## Finding the biaxial strain in the (0001) plane at which In4Sb2AsP (P3m1) reaches a target volume per atom

Calculations at the PBE level in CP2K were used to locate the biaxial strain in the (0001) plane at which In4Sb2AsP (P3m1) attains a volume per atom of 31.4 Å³, to within 0.1 Å³. Runs can be carried out only at -2.25, -1.5, -0.75 and 0 %, with no intermediate settings.

A first calculation at 0 % gives a value of 32.4 Å³. With the current value too high, the choice of the next setting follows from the fact that stretching a crystal usually gives it more volume. Accordingly, −0.75 % is calculated next and yields 32.1 Å³. The linear estimate based on the last two runs is about −2.50 %, and the closest setting that can be used, −2.25 %, gives 31.4 Å³. With this result inside the tolerance, the search stops, having taken three runs in total.

The table below lists all of the runs described above, in the order in which they were carried out.

| strain (%) | volume per atom (Å³) |
|---|---|
| 0 | 32.4 |
| −0.75 | 32.1 |
| −2.25 | 31.4 |